The candidates are 10 sheets that contain bromine. The goal is a band gap of 2.58 eV, within 0.10 eV. Each candidate is calculated separately with rev-vdW-DF2 in Quantum ESPRESSO 7.5. Each candidate has a mean nearest-neighbour distance from earlier calculations. These values are collected in the following table.

| candidate | form | mean nearest-neighbour distance (Å) |
|---|---|---|
| GePbPBr | 2 layers | 2.65 |
| PbIBr | single layer | 3.12 |
| PbBrF | 2 layers | 2.76 |
| Ge2PBr | 2 layers | 2.50 |
| PdBr2 | single layer | 2.64 |
| SnPbBr4 | single layer | 3.02 |
| PbBr2 | parallel, Br over Pb | 3.06 |
| CuBr2 | 2 layers | 2.42 |
| CdBr2 | turned 180°, Br over Cd | 2.80 |
| InBr3 | 3 layers | 2.71 |

In earlier results for sheets that contain bromine, the mean nearest-neighbour distance and the band gap mostly rise together. Candidates with a larger mean nearest-neighbour distance are therefore expected to have a larger band gap. This guides the choice. Candidate one is PbIBr. It yields 2.71 eV. The result lies above the target. The search moves to a smaller mean nearest-neighbour distance. The next candidate is PbBr2, with 3.06 Å. It yields 2.64 eV. The target of 2.58 eV is met by PbBr2, with 2.64 eV.